The aim is to find the biaxial strain in the (111) plane at which the volume per atom of Ca3SbN (Pm-3m) reaches 21.60 Å³, to within 0.05 Å³. The volume per atom is calculated with PBEsol in VASP. Calculations are available only at the following settings: -3, -2, -1 and 0 %.

The first setting tried is 0 %, and the value there is 22.27 Å³.

The next run uses -2 % and gives 21.57 Å³. This choice follows from the value so far being too high, since stretching a crystal usually gives it more volume. This value is acceptable, being within the tolerance, and the search concludes with two runs in all.